Which of 8 crystals that contain zirconium has an effective electron mass of 1.38 mₑ, within 0.04 mₑ? To find out, the effective electron mass was calculated for one candidate after another with PBEsol in GPAW 26.7.0. The geometries come from an earlier relaxation with PBE. Values of the minimum direct gap from earlier calculations are available for all the candidates and are listed in the table.

```
candidate                  minimum direct gap (eV)
ZrHfSiO6 (P3m1)                              2.366
Ba3ZrSn2O9 (Cmmm)                            2.055
Zr3HfO8 (P2)                                 4.216
ZrSi2C3 (P6_3mc)                             0.598
PbZrO3 (cubic perovskite)                    2.306
ZrHgB2O6 (R-3)                               3.039
ZrSiO4 (F-43m)                               5.002
Zr3GeO8 (Amm2)                               2.508
```

The choice of candidates was guided by earlier results for crystals that contain zirconium, in which a larger minimum direct gap is mostly accompanied by a larger effective electron mass.

For the first candidate, Ba3ZrSn2O9, the effective electron mass is 0.29 mₑ. As this is too low, a crystal with a larger minimum direct gap was needed, and Zr3HfO8, at 4.216 eV, gives 1.37 mₑ. As this falls within the tolerance, this crystal is the one sought, and no further crystals were examined.